ZrTi3O8 (C2/m): finding the share of Ti replaced by Hf that gives the wanted lattice parameter a

The task is to find the share of Ti replaced by Hf that brings the lattice parameter a of ZrTi3O8 (C2/m) to 9.717 Å, within 0.020 Å. Calculations with optB88-vdW in SIESTA answer it. At present the workflow accepts just the settings 0, 33.3, 66.7 and 100 %.

The first run, at 33.3 %, gives 9.440 Å. Too low so far. To learn which way to go, we add a run at 100 %, which gives 9.720 Å. This lies within the tolerance, and the search closes after two runs.